Which thickness of a film with (11-20) faces gives TaNbC2 (P-6m2) a surface energy of 2.19 J/m², to within 0.03 J/m²? This is determined by calculations with SevenNet-l3i5 in SevenNet. Only the settings 4.5, 6.1, 7.6 and 9.1 Å are available for runs.

The first run, at 4.5 Å, gives 2.70 J/m². Too high at the extreme setting, so the next run moves inward. At 7.6 Å the result is 2.30 J/m². The direction was right, but the step was too short. Continuing to 9.1 Å gives 2.18 J/m². That meets the target of 2.19 J/m². Search complete.